Among 8 crystals that contain tin, I looked for one with an effective electron mass of 0.22 mₑ (within 0.01 mₑ), calculating candidates one by one with SCAN in GPAW 26.7.0. The crystal structures had been relaxed with rev-vdW-DF2 before these calculations. Earlier calculations provide the band gap for every candidate, as shown in the following table.

```
candidate,band gap (eV)
GeSnSe2 (Pmn2_1),0.6
GeSnSe2 (P2_1/m),0.7
BaSnO2 (P4mm),1.1
SnPb3O4 (I4mm),1.0
CaSnO2 (P4mm),1.8
Ge3SnTe2Se2 (Pm),0.5
SnPbI2F2 (P4mm),1.8
CaSnI2F2 (P4mm),2.4
```

For crystals that contain tin, previous results indicate that the band gap and the effective electron mass tend to rise together: where the band gap is larger, the effective electron mass is mostly larger as well. This informs the order of candidates.

The calculation for Ge3SnTe2Se2, the first candidate, gives 0.20 mₑ. Since the result is below the target, I chose a crystal with a larger band gap, namely GeSnSe2 (Pmn2_1) (0.6 eV), which gave 0.22 mₑ. The result agrees with 0.22 mₑ, which identifies this crystal as the one sought.